Among 9 crystals of three elements, one with a maximum zone-centre phonon frequency without LO shift of 394 cm⁻¹, within 40 cm⁻¹, was sought. Each candidate was calculated in turn with PET-OMAD-S in UPET 0.3.1. Values of the mean nearest-neighbour distance were available from earlier calculations for all candidates. They are collected in the table below.

```
candidate  structure  mean nearest-neighbour distance (Å)
Ge3TeSe2        Immm                                2.794
ZrHfC2          R-3m                                2.314
TaZnSb2          R3m                                2.631
FeSbAs        Pmn2_1                                2.405
GeSn4C5          R3m                                1.970
CrW3O12          R-3                                1.859
GaAgSe2        I-42d                                2.470
Nb2SiC        Pmc2_1                                2.238
ZnCO3           R-3c                                1.453
```

Among crystals of three elements, a larger mean nearest-neighbour distance mostly went with a lower maximum zone-centre phonon frequency without LO shift in earlier results, and the search made use of this. The first calculation, for GaAgSe2, gave a maximum zone-centre phonon frequency without LO shift of 234 cm⁻¹. This was too low, so a crystal with a smaller mean nearest-neighbour distance came next: ZrHfC2, with a mean nearest-neighbour distance of 2.314 Å. It gave 674 cm⁻¹. From the last two results, a straight line pointed to a mean nearest-neighbour distance of about 2.413 Å. The remaining crystal closest to this was FeSbAs, with 2.405 Å. Its result was 309 cm⁻¹. The search closed without a result. From the values obtained and the rule that guided the choice of candidates, the mean nearest-neighbour distance sought lay between 2.314 Å and 2.405 Å. Of the candidates still untried, none fell between these limits. Among the crystals computed, FeSbAs was closest, at 309 cm⁻¹.